## TiO2 (P6_222): finding the share of Ti replaced by Sn that gives a chosen volume per atom

At what share of Ti replaced by Sn does the volume per atom of TiO2 (P6_222) reach 23.4 Å³, within 0.2 Å³? Calculations with PBE in VASP answer this question. The settings open to calculation are 0, 33.3, 66.7 and 100 %.

The first run, at 33.3 %, gives 21.4 Å³. The value falls short of the target. To learn the direction, we try 100 %, which gives 23.3 Å³. This value is close enough to the target of 23.4 Å³. No further run is needed.